### A crystal with a set minimum direct gap among crystals of three elements

Which of 11 crystals of three elements has a minimum direct gap of 3.071 eV, within 0.050 eV? The minimum direct gap is calculated for one candidate at a time, with revM06 in VASP. Relaxation of the structures preceded these runs and used r2SCAN. The table lists the mean atomic mass of all candidates, known beforehand.

| candidate | structure | mean atomic mass (u) |
|---|---|---|
| In2SnTe | I-42d | 119 |
| NbRhSi | half-Heusler | 75 |
| ReTeS | F-43m | 115 |
| NbRhGe | half-Heusler | 89 |
| GaAlAs2 | R3m | 62 |
| NbRhSn | half-Heusler | 105 |
| Sc2SnTe | I-42d | 84 |
| GaAlAs2 | P-4m2 | 62 |
| GaSnBr5 | Immm | 84 |
| GaAlAs2 | I-42d | 62 |
| NbRhPb | half-Heusler | 134 |

Among crystals of three elements, a higher mean atomic mass mostly goes with a smaller minimum direct gap. This is known from earlier results. The search uses it to pick candidates. Starting candidate: GaAlAs2 (I-42d), with 3.318 eV. The result is above the target. NbRhSi has a higher mean atomic mass (75 u) and is tried next. It gives 3.095 eV. Target met by NbRhSi: 3.095 eV. Runs made: two runs.